We seek the strain along [001] under uniaxial stress for which the calculated mean nearest-neighbour distance of LaIrGe (I4_1md) equals 2.690 Å within 0.002 Å. All runs use PBEsol in CP2K. The admissible settings are -1.6, -0.8, 0, +0.8 and +1.6 %, and no values between them are computed.

The search starts at -1.6 %. The result there is 2.661 Å.
Result so far: too low. Physical basis for the next step: stretching a crystal usually moves its atoms apart. Next setting: 0 %, giving 2.678 Å.
The last two results, joined by a straight line, meet the target at about +1.13 %. At +0.8 %, the available setting closest to this, the result is 2.689 Å.
The result lies within the tolerance of the target value, and the search stops after three runs.